For AlN (wurtzite), the pressure is sought at which the mean nearest-neighbour distance equals 1.886 Å to within 0.001 Å. Each run uses PBE in Quantum ESPRESSO. Calculations are available only at 0, 1.5, 3, 4.5 and 6 GPa.

The search begins at 0 GPa, with a result of 1.904 Å. Given that pressure usually brings the atoms closer together and that the present value is too high, the next run uses 3 GPa. Its result is 1.895 Å. The last two runs, joined by a straight line, point to about 6.0 GPa. At 6 GPa, the nearest available setting, the result is 1.886 Å. With this result inside the tolerance, the search is complete after three runs.